For Au (fcc), we look for the biaxial strain in the (001) plane that gives a Fermi velocity of 13.44 ×10⁵ m/s within 0.01 ×10⁵ m/s. Each run is a calculation with PBE in GPAW. Runs are available at 0, +1.5, +3 and +4.5 % and at no other settings.

Starting at 0 %, the value comes out as 13.30 ×10⁵ m/s. An extreme setting was tried first. Its result falls short of the target, which leaves settings on one side only. Next: +1.5 %, with 13.32 ×10⁵ m/s. The result approached the target but did not reach it. The next run, at +3 %, gives 13.37 ×10⁵ m/s. According to a straight line through the last two points, the target lies at roughly +5.1 %. At +4.5 %, the nearest available setting, the value is 13.44 ×10⁵ m/s. The result falls within the tolerance, and the search stops after four runs.